**Searching crystals of three elements for a target minimum direct gap**

Target: a minimum direct gap of 1.1 eV ± 0.2 eV, among 14 crystals of three elements. Each minimum direct gap is calculated individually with HSE06 in VASP. Structure relaxation was done earlier, with LDA.

The mean atomic mass is available for each candidate beforehand:

```
candidate,mean atomic mass (u)
GaInN2 (P3m1),53.14
K5SeCl3 (P-62m),42.31
Si3Ge3N8 (Pm),29.59
RbNa5S6 (Amm2),32.73
GaIn3N4 (Cm),58.78
LaScO3 (P3m1),46.37
LaYO3 (P3m1),55.16
Al3Ga2P5 (R3m),37.53
InTlSe2 (I4/mcm),119.29
ZrSnO4 (Cmmm),45.66
Li8TiO6 (P6_3cm),13.29
Al2BiSb (R3m),96.18
ScGa5N6 (P3m1),39.80
Si5GeN8 (Pm),23.22
```

For crystals of three elements, earlier results link a higher mean atomic mass to a smaller minimum direct gap in most cases. This trend guides which candidate is tried next. The search begins with InTlSe2, whose minimum direct gap is 0.8 eV. The result is below the target. We move to a lower mean atomic mass and try Al2BiSb (96.18 u), which gives 1.2 eV. It is the crystal that was looked for, found after two runs.